## Screening crystals that contain rhenium for a target mean nearest-neighbour distance

The search covers 14 crystals that contain rhenium for a mean nearest-neighbour distance of 2.396 Å, within 0.008 Å. Each candidate is run separately with PBE+D3(BJ) in VASP 6.6.1. Below, the mean atomic mass of each candidate, known in advance.

| candidate | structure | mean atomic mass (u) |
|---|---|---|
| NbReW2Se8 | P3m1 | 107 |
| Re2Mo2SeS7 | P3m1 | 72 |
| ReWSn2S8 | P3m1 | 72 |
| ZrReSe4 | P-6m2 | 99 |
| ReMoS4 | R3m | 68 |
| ReTeS | P-3m1 | 115 |
| ReSnTeS3 | P3m1 | 88 |
| ReMoP2Br2 | P-6m2 | 84 |
| ReMoSe2S2 | Cm | 84 |
| VReTe2S2 | Pm | 93 |
| Ta2ReWS8 | Pmm2 | 82 |
| ReWMo2S8 | Imm2 | 68 |
| TaReW2S8 | P-6m2 | 83 |
| ReTeSe | R3m | 131 |

For crystals that contain rhenium, earlier results suggest that the mean nearest-neighbour distance is mostly larger where the mean atomic mass is higher, so the choice follows the mean atomic mass.

Starting with ZrReSe4, the calculated mean nearest-neighbour distance is 2.604 Å.

This is too high. The next candidate should have a lower mean atomic mass. ReMoS4, at 68 u, gives 2.398 Å.

With this result the search has found its crystal, after two runs.